Candidates: 16 crystals that contain gallium. Wanted: a minimum direct gap of 1.50 eV, allowing 0.09 eV. Each is calculated in turn with PBEsol in VASP 6.6.1.

Previously calculated mean nearest-neighbour distance per candidate:

```
candidate   structure  mean nearest-neighbour distance (Å)
GaAlN2         Pmc2_1                                 1.90
Ca2TaGaO6        I4/m                                 2.06
AlGa4InP6        P3m1                                 2.37
AlGa4N5          R-3m                                 2.09
Y2AlGa2N5        R-3m                                 2.20
Y2Al3GaN6          Cm                                 1.95
Ga2S3            C2/m                                 2.30
LiGaAs2O7          C2                                 1.75
ScGa5N6          P3m1                                 1.96
Al3GaSb4           Cm                                 2.66
Sc2GaBiN4        C2/m                                 2.20
Al2GaIn2P5         Cm                                 2.40
Sc2GaInN4        R-3m                                 2.22
Sc2AlGaS5O         Cm                                 2.24
Ga3In2As4P      I-4m2                                 2.49
Ti2GaCuO6          R3                                 1.91
```

Guide for the search: among crystals that contain gallium, the mean nearest-neighbour distance and the minimum direct gap have mostly moved in opposite directions in earlier results, a larger mean nearest-neighbour distance going with a smaller minimum direct gap. First candidate: GaAlN2, minimum direct gap 2.98 eV. Result above target. Next candidate Sc2AlGaS5O, whose mean nearest-neighbour distance of 2.24 Å is larger. It gives 0.63 eV. Linear estimate from the last two results: target near a mean nearest-neighbour distance of 2.11 Å. Closest remaining candidate is AlGa4N5 (2.09 Å). Result: 1.57 eV. This is the crystal sought (target 1.50 eV). Search stopped after three runs.